Searching among crystals that contain nickel for a given transverse speed of sound

We look among 12 crystals that contain nickel for one with a transverse speed of sound of 2.20 km/s, within 0.06 km/s. The candidates are calculated one after the other with PET-OMat-S, using UPET.

The table below lists the volume per atom of each candidate, taken from earlier calculations.

| candidate | structure | volume per atom (Å³) |
|---|---|---|
| InNi3AuBi | P3m1 | 16.035 |
| NiAgSn2 | P-3m1 | 20.445 |
| Ni4SiGeO8 | F-43m | 9.911 |
| Ni3IrRu4 | Fmm2 | 12.898 |
| Ni3Au | Cu3Au type | 12.555 |
| Co3Ni2Ru3 | Pmm2 | 11.769 |
| Co2NiRh | P3m1 | 11.848 |
| NiMo3 | Cu3Au type | 14.457 |
| Al2CoNi | P2/m | 11.835 |
| CoNi4Cu2Pt | P3m1 | 11.882 |
| YNiBi | half-Heusler | 22.753 |
| CoNi2 | C2/m | 10.784 |

Within crystals that contain nickel, earlier calculations suggest that a larger volume per atom usually comes with a lower transverse speed of sound. That tendency guides which candidate is tried next.

The search begins with CoNi2, for which the calculation gives 3.27 km/s. The result is above the target. We therefore move to a larger volume per atom and take InNi3AuBi (16.035 Å³), which gives 1.40 km/s. The last two results, taken on a straight line, point to a volume per atom of about 13.789 Å³. We therefore take NiMo3, whose volume per atom of 14.457 Å³ is nearest, and obtain 2.16 km/s. This crystal is therefore the one we were looking for, and no further candidates need checking.